### Finding a desired maximum atomic spin moment among films that contain platinum

The goal is a maximum atomic spin moment of 3.00 μB, within 0.06 μB. We test 10 films that contain platinum one by one, using PBEsol in Quantum ESPRESSO. For each candidate, the density of states near the Fermi level is known from earlier calculations. The values are as follows.

```json
[
  {"candidate": "FeNiPt2(110)", "crystal structure": "–", "film": "8 Å, Ni at the surface", "DOS within 0.2 eV of the Fermi level (states/eV per atom)": 0.83},
  {"candidate": "Fe2PdPt(110)", "crystal structure": "Pmmm", "film": "6.5 Å", "DOS within 0.2 eV of the Fermi level (states/eV per atom)": 0.85},
  {"candidate": "AlCo2Pt(110)", "crystal structure": "Pmmm", "film": "6.4 Å", "DOS within 0.2 eV of the Fermi level (states/eV per atom)": 1.28},
  {"candidate": "Ni3PdPt2(100)", "crystal structure": "–", "film": "8 Å, Pt at the surface", "DOS within 0.2 eV of the Fermi level (states/eV per atom)": 1.50},
  {"candidate": "FeNi2Pt(110)", "crystal structure": "Pmmm", "film": "4.2 Å", "DOS within 0.2 eV of the Fermi level (states/eV per atom)": 1.03},
  {"candidate": "Co3Pd2Pt(11-20)", "crystal structure": "–", "film": "8 Å, Pt at the surface", "DOS within 0.2 eV of the Fermi level (states/eV per atom)": 1.27},
  {"candidate": "FeNiPt(11-20)", "crystal structure": "P3m1", "film": "4.0 Å", "DOS within 0.2 eV of the Fermi level (states/eV per atom)": 1.15},
  {"candidate": "CrPtSb2(10-10)", "crystal structure": "P-3m1", "film": "3.6 Å", "DOS within 0.2 eV of the Fermi level (states/eV per atom)": 0.63},
  {"candidate": "CoNiPt2(110)", "crystal structure": "Pmmm", "film": "8.6 Å", "DOS within 0.2 eV of the Fermi level (states/eV per atom)": 1.18},
  {"candidate": "Fe3Pt(111)", "crystal structure": "Cu3Au type", "film": "6.4 Å", "DOS within 0.2 eV of the Fermi level (states/eV per atom)": 1.27}
]
```

Earlier results for films that contain platinum show that a higher density of states near the Fermi level mostly goes with a smaller maximum atomic spin moment. This guides the choice.

A first calculation, for AlCo2Pt(110), gives 1.53 μB. Since this is too low, a crystal with a lower density of states near the Fermi level is taken next: FeNiPt2(110), with a density of states near the Fermi level of 0.83 states/eV per atom, which gives 3.09 μB. A linear estimate from the last two results points to a density of states near the Fermi level near 0.86 states/eV per atom. The closest remaining candidate is Fe2PdPt(110) (0.85 states/eV per atom). Its result is 3.07 μB. Too high, so a crystal with a higher density of states near the Fermi level is tried: FeNi2Pt(110), at 1.03 states/eV per atom, which gives 3.00 μB. This crystal matches the target of 3.00 μB. No further candidates are needed.